The task is to find the strain along [001] under uniaxial stress that brings the uniaxial stress of ZrHf3O8 (I-42m) to −5.463 GPa, within 0.500 GPa. Each run is a MACE-MPA-0 calculation in MACE 0.3.16. Only the settings -2, -1, +1 and +2 % are open to us.

We begin at +1 %. The result is 2.431 GPa. At this point the value is too high. A known fact helps here: more stretching needs more tensile stress. It points the search toward −2 %. The value for −2 % is −5.761 GPa.

The target was −5.463 GPa. This result lies within the tolerance, so we stop after two runs. An interpolation between runs places exactly −5.463 GPa at about −1.89 %.